The Young's modulus we want: a search through crystals of space group P4/mmm

I search 13 crystals of space group P4/mmm for a Young's modulus of 178 GPa, within 7 GPa. Each candidate gets its own SevenNet-0 calculation in SevenNet.

We already have the mean nearest-neighbour distance for every candidate from earlier calculations. They are:

```json
[
  {"candidate": "LaLuSn6", "mean nearest-neighbour distance (Å)": 3.31},
  {"candidate": "GdYN2", "mean nearest-neighbour distance (Å)": 2.48},
  {"candidate": "ZnFeCo2", "mean nearest-neighbour distance (Å)": 2.47},
  {"candidate": "LiInO", "mean nearest-neighbour distance (Å)": 2.18},
  {"candidate": "SrGe2PbO6", "mean nearest-neighbour distance (Å)": 2.10},
  {"candidate": "TiTaCo6", "mean nearest-neighbour distance (Å)": 2.54},
  {"candidate": "Ba3Zr2HfO9", "mean nearest-neighbour distance (Å)": 2.29},
  {"candidate": "BaFeCO2", "mean nearest-neighbour distance (Å)": 2.14},
  {"candidate": "LaLuAl2O6", "mean nearest-neighbour distance (Å)": 2.01},
  {"candidate": "HfTa3O8", "mean nearest-neighbour distance (Å)": 2.17},
  {"candidate": "ScZn2Ge", "mean nearest-neighbour distance (Å)": 2.81},
  {"candidate": "CrNi2Mo", "mean nearest-neighbour distance (Å)": 2.53},
  {"candidate": "Ca6GeSnO2", "mean nearest-neighbour distance (Å)": 2.59}
]
```

For crystals of space group P4/mmm, earlier results show the Young's modulus mostly falling as the mean nearest-neighbour distance rises. I use this to pick the next candidate. I start with LaLuAl2O6, which gives 276 GPa. Since the result lies above the target, I pick ZnFeCo2, whose mean nearest-neighbour distance is larger at 2.47 Å. It gives 152 GPa. A straight line through the last two results puts the target at a mean nearest-neighbour distance of about 2.37 Å. Of the crystals left, Ba3Zr2HfO9 comes nearest (2.29 Å), and it gives 228 GPa. The search stops here. Going by the results and the rule that guides the search, the crystal we want has a mean nearest-neighbour distance from 2.29 Å to 2.47 Å. No remaining candidate falls there, and the nearest value I find is 152 GPa, for ZnFeCo2.